**Finding the strain along [1-100] under uniaxial stress that gives Cd8SeS7 (P3m1) the wanted volume per atom**

The goal is a volume per atom of 24.612 Å³ for Cd8SeS7 (P3m1), within 0.010 Å³. We change the strain along [1-100] under uniaxial stress and calculate the volume per atom with LDA, using Quantum ESPRESSO. You can run the calculation at 0, +1.5, +3 and +4.5 %, but at no other setting.

First we calculate at 0 %. This gives 24.360 Å³. The value so far is too low. Since stretching a crystal usually gives it more volume, we move to +1.5 %. It gives 24.454 Å³.

From the last two runs, a straight line points to about +4.0 %. We use +4.5 %, the nearest available setting. The result is 24.615 Å³. This lies within the tolerance. The search took three runs.